On the pressure needed for a given minimum direct gap in ZnSnO3 (R32)

The question here is the pressure at which ZnSnO3 (R32) attains a minimum direct gap of 1.39 eV, within 0.02 eV, and it is answered by calculations with PBE+D3(BJ) in CP2K. Runs could be performed at 0, 5, 10 and 15 GPa and at no other settings.

Starting at 0 GPa, the value obtained is 1.02 eV. With the first run placed at the extreme end of the range and its result too low, the search could only move in one direction. 5 GPa was therefore tried next, giving 1.16 eV.

On a straight line through the two latest results, the target falls at about 13.2 GPa, and the run at 15 GPa, the nearest available setting, gives 1.39 eV. That result is within the tolerance, and no further runs were needed.